### Progress on finding the biaxial strain in the (001) plane that gives Ta5Ge3 (I4/mcm) the wanted in-plane stress

Our aim was to locate the biaxial strain in the (001) plane at which Ta5Ge3 (I4/mcm) has an in-plane stress of -1.893 GPa, allowing a deviation of 0.400 GPa, and we did this through a series of r2SCAN calculations in VASP. The calculations could only be carried out at -1, -0.5, +0.5 and +1 %, so the answer has to be read from these settings.

We began at -1 % and obtained -4.172 GPa. The value obtained so far was too low, and since more stretching needs more tensile stress, the search moved to +0.5 %, which gave 1.920 GPa. The last two runs, joined by a straight line, point to about -0.44 %. At -0.5 %, the nearest setting we could use, the calculation gave -2.043 GPa. That is close enough to the target of -1.893 GPa, and no further runs were needed.